We are given 10 crystals that contain tin. We look for one whose bulk modulus equals 27.6 GPa to within 5.0 GPa. Each candidate is calculated separately with vdW-DF-cx in SIESTA.

We already know the mean nearest-neighbour distance for every candidate from earlier calculations. They are collected in the following table.

```
candidate                   mean nearest-neighbour distance (Å)
Sn2PbSe2S (P3m1)                                         2.9798
Sn3N4 (Fd-3m)                                            2.1575
SnC (zinc blende)                                        2.2060
Ni2AgSn (Heusler)                                        2.6620
CsSnBr3 (cubic perovskite)                               3.1622
SnS2 (R-3m)                                              2.6091
LiMgAuSn (F-43m)                                         2.8913
OsSnSe (Pmn2_1)                                          2.5281
SnSeS (P2/m)                                             2.6680
SnTe2 (R-3m)                                             3.0286
```

For crystals that contain tin, earlier results link the mean nearest-neighbour distance to the bulk modulus. A larger mean nearest-neighbour distance mostly comes with a lower bulk modulus. The search follows this trend.

We start with CsSnBr3. The calculation gives 22.0 GPa. Too low. Next comes Sn2PbSe2S, with a smaller mean nearest-neighbour distance of 2.9798 Å. It yields 56.1 GPa. A straight line through the last two results puts the target at a mean nearest-neighbour distance of about 3.1322 Å. Of the remaining crystals, SnTe2 comes nearest, with 3.0286 Å. It gives 46.6 GPa. The results so far, together with the rule that guided the search, place the wanted crystal at a mean nearest-neighbour distance between 3.0286 Å and 3.1622 Å. None of the untried candidates has a mean nearest-neighbour distance in that range. The closest result was that of CsSnBr3, at 22.0 GPa. The search therefore ends here without a match.